The aim is to find, among 14 point defects in crystals that contain oxygen, a crystal whose change in volume per atom is 7.15 % within 0.50 %. We calculate one candidate after another, using SevenNet-l3i5 in SevenNet.

The following table summarises what earlier calculations tell us about the distance to the site's neighbours of each candidate.

| candidate | crystal structure | defect | mean distance to neighbours (Å) |
|---|---|---|---|
| CaLa2SnO6 | R-3 | Sb-doped, cell of 40 atoms | 2.0325 |
| Ga4SnO8 | C2/m | 12.5% Cl | 2.6906 |
| Al2GaInO6 | Cm | Si-doped, cell of 30 atoms | 1.6627 |
| LaAlO3 | R-3c | W-doped, cell of 40 atoms | 2.6542 |
| La2O3 | P-3m1 | F-doped, cell of 30 atoms | 2.5143 |
| ZnPt3O6 | Cmmm | Co-doped, cell of 40 atoms | 1.9933 |
| LiNbO3 | R3c | Ta-doped, cell of 40 atoms | 2.0178 |
| LuYO3 | P3m1 | Sc-doped, cell of 30 atoms | 2.0623 |
| CuO | P4_2/mmc | F-doped, cell of 32 atoms | 2.0781 |
| Sr2TiO4 | I4/mmm | Bi-doped, cell of 35 atoms | 2.1791 |
| TaAlPb2O6 | P4/mmm | Cl-doped, cell of 30 atoms | 2.7518 |
| Sb2AsPO10 | C2 | Bi-doped, cell of 28 atoms | 2.1296 |
| LuScTa2O8 | P2 | W-doped, cell of 24 atoms | 2.0305 |
| Na3ClO | Pm-3m | 25% P | 2.6016 |

Within point defects in crystals that contain oxygen, earlier results show the distances to the site's neighbours and changes in volume per atom mostly rising together, with a larger distance to the site's neighbours usually meaning a larger change in volume per atom. This is what guides our choice.

Sb-doped CaLa2SnO6 goes first, with a change in volume per atom of -0.68 %. Since this falls short, the next candidate should have a larger distance to the site's neighbours. We take F-doped La2O3, with 2.5143 Å, and get 0.26 %. Too low, so we move to a larger distance to the site's neighbours and try Cl-doped TaAlPb2O6 (2.7518 Å). Its result is 11.70 %. A straight line through the last two results puts the target at a distance to the site's neighbours of about 2.6573 Å. Of the candidates left, W-doped LaAlO3 comes nearest (2.6542 Å), and it gives 0.03 %. From the last two results, a straight line reaches the target at a distance to the site's neighbours of about 2.7137 Å. We take Ga4SnO8 with 12.5% Cl (2.6906 Å), the nearest remaining candidate, and get 7.28 %. Its value matches the target of 7.15 % within the tolerance, so this is the crystal the search was meant to find.